Which biaxial strain in the (001) plane brings the in-plane stress of Zr2CN (P4/mmm) to -6.5 GPa, within 1.0 GPa? Calculations with SevenNet-l3i5, done in SevenNet, settle this. Runs are possible only at -2.4, -1.2, +1.2 and +2.4 %.

Run 1 is at +2.4 %. It gives 10.1 GPa.

The value so far is too high. Since more stretching needs more tensile stress, the next setting is -1.2 %. It gives -6.5 GPa. This matches -6.5 GPa within the tolerance. The search stops after two runs.